At which pressure does the Fermi velocity of CoSi2 (fluorite) reach 7.712 ×10⁵ m/s, within 0.007 ×10⁵ m/s? This was determined with LDA calculations in FLEUR MaX-R8.1. For every crystal, the structure entering these calculations had first been relaxed with PBEsol. Runs are restricted to 0, 1.5, 3 and 4.5 GPa.

At 3 GPa, the initial value is 7.663 ×10⁵ m/s. With the result too low and no direction yet known, a second calculation at 4.5 GPa gives 7.707 ×10⁵ m/s. The search stops at 4.5 GPa, which gives 7.707 ×10⁵ m/s and so meets the target.